Which of 13 crystals that contain aluminium has an estimated Vickers hardness of 6.8 GPa, within 0.3 GPa? The estimated Vickers hardness is calculated for one candidate at a time with PBEsol in the unnamed plane-wave code.

From earlier calculations, the candidates have the following formation energies.

```
candidate     structure  formation energy (eV/atom)
Al6As5P              Cm                     −0.4572
Al2InAsP2            Cm                     −0.4161
Al5InAs6           Pmm2                     −0.3905
AlGaInN3             Cm                     −0.6476
AlP         zinc blende                     −0.5792
Al4GaSb5            I-4                     −0.1201
Al6Sb3AsP2         Pmm2                     −0.2730
AlGa2N3          Cmc2_1                     −0.8802
Al4GaP5             I-4                     −0.5434
Al3SbAs2           P3m1                     −0.2976
Al4SbAs3           Amm2                     −0.3245
AlGaInAs3        P6_3mc                     −0.2796
AlAs        zinc blende                     −0.4387
```

In earlier results for crystals that contain aluminium, those with a higher formation energy mostly showed a lower estimated Vickers hardness. Candidates are chosen with this in mind.

Al4SbAs3 is taken first and gives 5.5 GPa.

To raise the result, Al5InAs6, with a lower formation energy of −0.3905 eV/atom, is calculated next: 5.6 GPa.

Too low, so the search turns to a lower formation energy, choosing Al6As5P (−0.4572 eV/atom), which gives 6.1 GPa.

A straight line through the last two results puts the target at a formation energy of about −0.5506 eV/atom. Of those left, Al4GaP5 comes nearest (−0.5434 eV/atom) and gives 7.1 GPa.

This meets the target of 6.8 GPa within the tolerance, so the crystal is the one looked for.